## Strain along the line at right angles to a shortest lattice vector under uniaxial stress required for a target minimum direct gap in WMoSeS3 (single layer)

Which strain along the line at right angles to a shortest lattice vector under uniaxial stress brings the minimum direct gap of WMoSeS3 (single layer) to 1.773 eV, within 0.007 eV? r2SCAN calculations in VASP 6.6.1 are made at several settings to find out. The available settings are limited to -1.6, -0.8, 0, +0.8 and +1.6 %.

The search starts at +0.8 %, which gives 1.743 eV. Too low, but the direction is not yet known, so the next run is at 0 %. It gives 1.778 eV.

The value is close enough to the target, so no further run is needed. The search took two runs. By interpolation, the value of exactly 1.773 eV corresponds to about +0.114 %.